Using FLEUR MaX-R8.1 with PBE, the minimum direct gap is calculated for one of 15 crystals of space group C2/m after another, until one comes within 0.100 eV of 1.969 eV. All calculations start from structures that had already been relaxed with r2SCAN. The mean atomic mass of each candidate is already known and listed below.

| candidate | mean atomic mass (u) |
|---|---|
| SiGe3O8 | 31 |
| LiAsSe2 | 60 |
| La2LuAlO6 | 58 |
| CdBiS2Br | 93 |
| HfTi3O8 | 38 |
| La2AlBiO6 | 61 |
| InCu7O4 | 52 |
| Si3SnO8 | 28 |
| InCdS2Br | 74 |
| Al2O3 | 20 |
| Pb5SeS4 | 124 |
| Pb6Te2SeS3 | 139 |
| Pb5Se3S2 | 134 |
| ZrSi2GeO8 | 29 |
| Pb4TeSeS2 | 137 |

The choice here is guided by earlier results for crystals of space group C2/m, where a higher mean atomic mass has mostly come with a smaller minimum direct gap.

First up is Pb5SeS4, with a result of 0.428 eV. To bring the value up, a crystal with a lower mean atomic mass is needed. InCdS2Br, with a mean atomic mass of 74 u, gives 1.494 eV. A straight line through the last two results puts the target at a mean atomic mass of about 52 u. Of the candidates left, InCu7O4 comes nearest, at 52 u, and gives 0.595 eV. With InCu7O4, the result went the wrong way. The mean atomic mass alone does not decide the outcome, and the search carries on. Since the result is below the target, a crystal with a lower mean atomic mass comes next. Al2O3, at 20 u, gives 5.043 eV. Drawing a straight line through the two latest results, the target should lie near a mean atomic mass of 42 u. The closest remaining candidate is HfTi3O8 (38 u), which yields 1.972 eV. That is close enough to 1.969 eV, which makes this the crystal the search was after.